At what share of Cl replaced by Br is the band gap of Cs2TeCl6 (Fm-3m) 2.57 eV, to within 0.03 eV? We find out with PBEsol calculations in VASP 6.6.1. Runs are possible only at 0, 16.7, 50, 83.3 and 100 %.

At 83.3 %, the first result is 1.97 eV. The value lies below the target, and a single point gives no direction. We therefore try 100 % and get 1.91 eV. Moving this way takes us away from the target. At 50 %, on the opposite side, we get 2.10 eV. The change points the right way but falls short. We continue to 16.7 % and get 2.37 eV. The last step went the right way but not far enough, so the next run goes on to 0 %. It gives 2.58 eV. That is within the tolerance. The search ends after five runs.